The question is which biaxial strain in the (001) plane gives Cu3Sn (Pmmn) a strain normal to the plane of 2.17 %, within 0.20 %. Runs at several settings with MACE-MPA-0 in MACE answer it. For reference, the available settings are -1.6, -0.8, +0.8 and +1.6 %, and no others.

The first run, at −0.8 %, gives 1.05 %. So far the result is too low, and a crystal that is stretched in a plane usually gets thinner across it. The search therefore continues with −1.6 %, and the value becomes 2.21 %. This falls within the tolerance, so the search is complete. By interpolation, the value would equal 2.17 % at about −1.572 %.